## Screening of crystals that contain oxygen for a target band gap

The task was to find which of 15 crystals that contain oxygen has a band gap of 5.2 eV, within 0.2 eV. The band gap was calculated for one candidate at a time with r2SCAN+rVV10 in VASP 6.6.1. Before these calculations, all structures were relaxed with LDA.

Known values of the mean atomic mass for the candidates are tabulated below.

| candidate | mean atomic mass (u) |
|---|---|
| VWO4 (Cmmm) | 50 |
| Si2GeO6 (C222) | 25 |
| NaLiTaNbO6 (R3) | 40 |
| TiO2 (rutile) | 27 |
| Ga2Cd3SnO8 (Cm) | 52 |
| Zn4WO7 (F-43m) | 46 |
| NaMoO3 (cubic perovskite) | 33 |
| TiWO5 (Amm2) | 45 |
| Sc2ZnO4 (spinel) | 31 |
| ScAlMgO4 (R3m) | 23 |
| LuNbO4 (P-4m2) | 55 |
| TaNbV2O8 (Pm) | 42 |
| La2YScO6 (P4/mmm) | 51 |
| Ba4Zr3TaO12 (Im-3m) | 60 |
| Sc2AlBiO6 (R3) | 42 |

Earlier results for crystals that contain oxygen showed that those with a higher mean atomic mass mostly had a smaller band gap. This trend was used to choose the next candidate.

Ga2Cd3SnO8 was calculated first. Its band gap came out at 1.1 eV. Since the value fell short of the target, TiO2 was chosen for its lower mean atomic mass of 27 u. The result was 2.2 eV. The value was below the target. ScAlMgO4 followed, with a lower mean atomic mass of 23 u, and yielded 5.2 eV. This crystal satisfied the criterion, and the search was closed.